Tuning the mean nearest-neighbour distance of Zr4WC5 (R-3m) by biaxial strain in the (0001) plane

The question considered here is the biaxial strain in the (0001) plane at which Zr4WC5 (R-3m) attains a mean nearest-neighbour distance of 2.2974 Å, with a tolerance of 0.0020 Å. Calculations with PET-OMAD-S, carried out in UPET 0.3.1, are used to answer it. Calculations are available only at -1, 0, +1 and +2 %.

A first calculation at 0 % yields 2.2847 Å. The value obtained so far is too low. Since stretching a crystal usually moves its atoms apart, the next setting is +2 %, which gives 2.3064 Å. On a linear estimate from the last two points, the target would be met at about +1.2 %. A run at +1 %, the nearest setting available, gives 2.2961 Å. This satisfies the tolerance. The search therefore ends, having required three runs in total.